The question is at which pressure the lattice parameter c of TiSi2O6 (C222) equals 5.766 Å, to within 0.003 Å. It is answered by rigid-ion Morse calculations carried out in LAMMPS 22 Jul 2025. Runs are available only at the following settings: 0, 2, 4 and 6 GPa.

First run: setting 0 GPa, result 5.829 Å. The current result is too high. It is known that pressure usually shortens the lattice parameters. Accordingly, 4 GPa is chosen next. Result: 5.784 Å. A straight line through the last two runs reaches the target at about 5.6 GPa. The nearest available setting is 6 GPa, which gives 5.767 Å. This value lies within the tolerance around the target of 5.766 Å, so the search stops here.